**A target Debye temperature among crystals of three elements**

Using PBEsol in VASP 6.6.1, the Debye temperature is calculated candidate by candidate until one of the 13 crystals of three elements comes within 10.00 K of 1440.04 K.

Earlier calculations give the mean nearest-neighbour distance for every candidate, as listed here.

| candidate | structure | mean nearest-neighbour distance (Å) |
|---|---|---|
| Li3BrO | Pm-3m | 2.1319 |
| InCu2Au | P3m1 | 2.6006 |
| ThAl8Pd4 | I4/mmm | 2.6623 |
| Al5As3P2 | I-4m2 | 2.4118 |
| Mg2AgSb | Heusler | 3.0065 |
| Ta2ZnO6 | P4_2/mnm | 1.9933 |
| MgZnTe2 | P-4m2 | 2.6803 |
| AlB3N4 | P-43m | 1.6367 |
| Y3ScP4 | Pm-3m | 2.7629 |
| AlCo2Ge2 | P-3m1 | 2.3733 |
| KMnSb | P4/nmm | 2.9568 |
| SiSn6O8 | F-43m | 1.9478 |
| Na8Se3O | Pm-3m | 2.6840 |

Guided by earlier results for crystals of three elements, the search assumes that a larger mean nearest-neighbour distance mostly means a lower Debye temperature.

First in line is ThAl8Pd4, with a Debye temperature of 431.77 K.

Since the value is below the target, a candidate with a smaller mean nearest-neighbour distance is chosen: AlB3N4, at 1.6367 Å. Its result is 1443.58 K.

The search ends here, since this crystal meets the target of 1440.04 K.